The surface energy across films with (0001) faces: finding a match to a target

We have 8 films with (0001) faces and want one with a surface energy of 1.998 J/m², give or take 0.090 J/m². The surface energy is obtained from PET-OMat-S+D3(BJ) calculations in UPET 0.3.1, for one candidate after another.

For reference, the table below lists the mean nearest-neighbour distance of every candidate, taken from earlier calculations.

```
candidate	crystal structure	film	mean nearest-neighbour distance (Å)
Lu2O3(0001)	P-3m1	11.5 Å	2.2109
B6As(0001)	R-3m	7.9 Å	1.7449
Rh2O3(0001)	R-3c	9.3 Å	1.9782
Ge3N4(0001)	P6_3/m	7.8 Å	1.8055
Si3N4(0001)	P6_3/m	7.3 Å	1.6812
Gd2O3(0001)	P-3m1	11.7 Å	2.3149
LaCl3(0001)	P6_3/m	8.7 Å	2.8041
Sc2O3(0001)	P-3m1	16.7 Å	2.1102
```

In earlier results for films with (0001) faces, candidates with a larger mean nearest-neighbour distance have mostly had a lower surface energy, which points the search in a useful direction.

The first candidate is Lu2O3(0001), with a surface energy of 1.087 J/m². To bring the value up, we pick Ge3N4(0001), whose mean nearest-neighbour distance of 1.8055 Å is smaller. This yields 2.260 J/m². A linear estimate based on the last two results suggests a mean nearest-neighbour distance of about 1.8960 Å. We therefore calculate Rh2O3(0001), whose mean nearest-neighbour distance of 1.9782 Å is the nearest remaining, and find 1.657 J/m². The search ends without a match. On the results so far and the rule guiding the search, the crystal sought should have a mean nearest-neighbour distance between 1.8055 Å and 1.9782 Å, yet none of the untried candidates falls in that range. The closest result was that of Ge3N4(0001), at 2.260 J/m².